**Screening crystals of space group R32 by band gap**

We searched 11 crystals of space group R32 for a band gap of 2.938 eV (tolerance 0.200 eV), calculating one candidate after another with HSE06 in VASP. The crystal structures had been relaxed beforehand with r2SCAN. The mean atomic mass is already known for each candidate:

```json
[
  {"candidate": "CaZrAl2O6", "mean atomic mass (u)": 28},
  {"candidate": "SrAl2B2Se7", "mean atomic mass (u)": 60},
  {"candidate": "BaHfAl2O6", "mean atomic mass (u)": 47},
  {"candidate": "BaSc2TiO6", "mean atomic mass (u)": 37},
  {"candidate": "SrAl2B2O7", "mean atomic mass (u)": 23},
  {"candidate": "BaTiAl2O6", "mean atomic mass (u)": 34},
  {"candidate": "ScAlO3", "mean atomic mass (u)": 24},
  {"candidate": "SrAl2B2S7", "mean atomic mass (u)": 32},
  {"candidate": "SrTiGa2O6", "mean atomic mass (u)": 37},
  {"candidate": "Ag5Sn", "mean atomic mass (u)": 110},
  {"candidate": "SrAl2SnO6", "mean atomic mass (u)": 36}
]
```

Going by earlier results for crystals of space group R32, candidates with a higher mean atomic mass should mostly have a smaller band gap, so the choice is made on that basis.

1. The first candidate is SrTiGa2O6, with a band gap of 3.149 eV.
2. The value is too high, so the next candidate, BaHfAl2O6, has a higher mean atomic mass (47 u). It yields 4.686 eV.
3. The result for BaHfAl2O6 moved away from the target, against the rule of thumb, so the mean atomic mass is not all that counts. The search continues. To bring the value down toward the target, SrAl2B2Se7 was taken next for its higher mean atomic mass of 60 u. The result was 2.827 eV.

That identifies the crystal sought, and no further candidates are needed.